Take TiSiC2 (P6_3mc). Which strain along [0001] under uniaxial stress gives it a mean nearest-neighbour distance of 1.9120 Å, to within 0.0006 Å? We'll find out by running PBEsol in VASP. We can't pick any setting we like. We can run at -1.6, -0.8, 0, +0.8 and +1.6 %, and only there.

At +0.8 %, the result is 1.9167 Å. That's our starting point. So far the value is too high. We know that stretching a crystal usually moves its atoms apart. So the next setting is -0.8 %. It gives 1.9107 Å.

We know it's between -0.8 % and +0.8 %. Try 0 %. That gives 1.9135 Å. Look at -0.8 % and 0 %. They are next to each other, and 1.9120 Å lies between their results. But neither is within the tolerance. -0.8 % is closer, with 1.9107 Å. If we join the two results with a straight line, we reach 1.9120 Å at roughly -0.43 %.